**Adjusting biaxial strain in its plane to reach a target ionisation energy in CaPb3I8 (single layer)**

The aim is to find the biaxial strain in its plane at which the ionisation energy of CaPb3I8 (single layer) reaches 6.57 eV, within 0.01 eV, using PBE calculations in the unnamed plane-wave code. At present, the calculations can be carried out at 0, +0.75, +1.5 and +3 % only.

The first run, at +1.5 %, gives 6.53 eV.
As the value is below the target and the direction is not yet known, a run at +3 % follows. The result is 6.57 eV.
That is close enough to 6.57 eV, and the search stops after two runs.